We look for the strain along [0001] under uniaxial stress that brings the density of TiS2 (CdI2 type) to 3.318 g/cm³ within 0.006 g/cm³, using rev-vdW-DF2 in VASP. Runs are possible at -2, -1, 0, +1 and +2 %, and at no other setting.

We start at +2 % and obtain 3.266 g/cm³. The current result is too low. We use the fact that stretching a crystal usually lowers its density and choose +1 % as the next setting. This run gives 3.296 g/cm³. A straight line through the last two runs reaches the target at about +0.3 %. The nearest available setting, 0 %, gives 3.322 g/cm³. This matches the target 3.318 g/cm³ within the tolerance, so no further run is needed. The search uses three runs.

The table lists every run described above, in the order in which we make them.

\begin{tabular}{lr}
\hline
strain (\%) & density (g/cm³) \\
\hline
2 & 3.266 \\
1 & 3.296 \\
0 & 3.322 \\
\hline
\end{tabular}